This section searches 12 crystals that contain antimony for one with a density of 8.333 g/cm³ to within 0.100 g/cm³, calculating the density of each candidate in turn with PET-MAD-S 1.6 in UPET. The following table gives the mean atomic mass, known beforehand, for every candidate.

```
candidate      structure  mean atomic mass (u)
Al4Tl4Sb3AsP4       P3m1                 93.10
AlGaInBiSb4          I-4                113.44
Al2GaSb2As          P3m1                 73.69
Li2InSbSe4         I-4m2                 70.79
In3Sb2P             P3m1                103.16
Al3SbAs2          Cmc2_1                 58.76
BaSr2Pt3Sb3          R32                140.34
Al4InSb2As3           Cm                 69.10
AlGaSbP3            Imm2                 51.90
SiGe2Sb4          P2_1/m                 94.34
BiSbSe4            P-6m2                107.77
BaSrMg4Sb4         P-3m1                 80.92
```

The selection uses a trend seen in earlier results for crystals that contain antimony: a higher mean atomic mass mostly comes with a higher density.

Al4Tl4Sb3AsP4 is taken first. Result: 5.659 g/cm³.

The value is below the target. The next candidate, BaSr2Pt3Sb3, has a higher mean atomic mass (140.34 u) and gives 8.284 g/cm³.

This meets the target within the tolerance, and the search among the crystals ends here.